A search over pressure for the wanted maximum zone-centre phonon frequency without LO shift of NbAl2 (I4/mmm)

The goal is a maximum zone-centre phonon frequency without LO shift of 339.1 cm⁻¹ for NbAl2 (I4/mmm), within 2.0 cm⁻¹. We look for the pressure that gives it. The runs use PBEsol in the unnamed plane-wave code. The catch is that runs exist for 0, 3, 6 and 9 GPa and for nothing in between.

Start with 0 GPa. The value comes out at 325.8 cm⁻¹. At the extreme setting used first, the computed value is too low. The remaining settings lie on a single side, and 6 GPa is taken next. It gives 351.3 cm⁻¹. From a straight line through the last two runs, the target sits at roughly 3.1 GPa. Running at 3 GPa, the closest option, gives 339.1 cm⁻¹. This is close enough to 339.1 cm⁻¹. We are done, after three runs.

Every run described above is in the next table. The rows follow the order of the runs.

```
pressure (GPa)  max. phonon at Γ, no LO shift (cm⁻¹)
0                                              325.8
6                                              351.3
3                                              339.1
```